This section searches for the strain along [001] under uniaxial stress that brings the density of TaVMoO8 (Cm) to 5.032 g/cm³, within 0.006 g/cm³. All runs use PET-OMat-S in UPET 0.3.1. The calculations are possible at -2, -1, 0, +1 and +2 % and at no other setting.

We begin with a run at 0 %, which gives 5.002 g/cm³. So far the result is too low. We know that stretching a crystal usually lowers its density. This points to −1 %, which yields 5.035 g/cm³. This meets the target of 5.032 g/cm³ within the tolerance, and the search finishes after two runs.